### Finding a target formation energy among crystals that contain hafnium

Among 9 crystals that contain hafnium, we seek one whose formation energy is −0.76 eV/atom, to within 0.10 eV/atom. Runs in VASP 6.6.1 with LAK give the formation energy candidate by candidate.

Already known for each candidate is the mean atomic mass, listed here:

\begin{tabular}{lrr}
\hline
candidate & structure & mean atomic mass (u) \\
\hline
HfSi & Cmmm & 103.3 \\
HfV2C3 & P-3m1 & 52.7 \\
HfSiGe2O8 & Immm & 40.0 \\
ZrHf3O8 & C222 & 62.9 \\
Zr2HfPb3O9 & P3m1 & 75.1 \\
HfV4N5 & I4/m & 45.2 \\
HfCd & P4/nmm & 145.4 \\
HfAlPd2 & Heusler & 104.6 \\
HfTiN2 & P4/mmm & 63.6 \\
\hline
\end{tabular}

Among crystals that contain hafnium, earlier results show that a higher mean atomic mass mostly goes with a higher formation energy. This guides the choice.

The first candidate is HfSiGe2O8, with a formation energy of −2.55 eV/atom. That is too low, so the next candidate has a higher mean atomic mass: Zr2HfPb3O9, at 75.1 u. It gives −2.87 eV/atom. Contrary to the guide, the result for Zr2HfPb3O9 drifts from the target. The mean atomic mass is only part of the picture. Since the value is too low, we choose HfCd, whose mean atomic mass is higher at 145.4 u. Its result is −0.04 eV/atom. Since the value is too high, we choose HfAlPd2, whose mean atomic mass is lower at 104.6 u. Its result is −0.73 eV/atom. That is within the tolerance, so this crystal is the one sought. The search stops here.